Crystals of space group F-43m that contain nitrogen: selection of a candidate by refractive index

Which of 9 crystals of space group F-43m that contain nitrogen has a refractive index of 2.62, to within 0.01? To answer this, candidates are calculated one after another with PBEsol in VASP.

For each candidate, the band gap is available from earlier calculations. The values are as follows.

```
candidate	band gap (eV)
HfSi5N8	3.2
TiSi4GeN8	3.0
Si5GeN8	3.4
Si5SnN8	3.3
Si5PbN8	2.3
Si4GePbN8	1.9
ZrSi5N8	3.1
ZrSi4GeN8	2.9
TiSi5N8	3.1
```

Among crystals of space group F-43m that contain nitrogen, a larger band gap has in earlier results mostly gone with a lower refractive index, and the selection is guided accordingly.

TiSi5N8 is calculated first. Its refractive index is 2.57. As the result falls short of the target, the next candidate should have a smaller band gap. TiSi4GeN8, at 3.0 eV, is chosen and yields 2.61. Accordingly, this is the crystal sought, and the search is concluded.